Finding a match for a given electron affinity in single layers

Search among 11 single layers for an electron affinity of 3.69 eV, tolerance 0.10 eV. Method: revPBE+D3(BJ) in Quantum ESPRESSO, one candidate per run. The crystal structures were relaxed beforehand with PBE+D3(BJ).

Earlier calculations give the band gap of each candidate:

```
candidate,band gap (eV)
InSe,1.73
InTe,1.71
CdCl2,4.07
GaS,2.60
TeO2,2.61
Sb2Se3,0.64
MgCl2,6.23
SnO,3.13
SnSeS,0.98
Sb2Te3,0.79
Bi2Te2Se,0.96
```

In earlier results for single layers, band gap and electron affinity mostly move in opposite directions. A larger band gap points to a smaller electron affinity. The next candidate is picked on that basis. The first run is on MgCl2. It gives 1.94 eV. The result is below target. We move to a smaller band gap and pick TeO2 (2.61 eV). Result: 3.27 eV. A linear estimate puts the target at about 1.47 eV in band gap. The nearest candidate left is InTe, with 1.71 eV. Result: 3.66 eV. This crystal fits the target 3.69 eV. The search ends here, after three runs.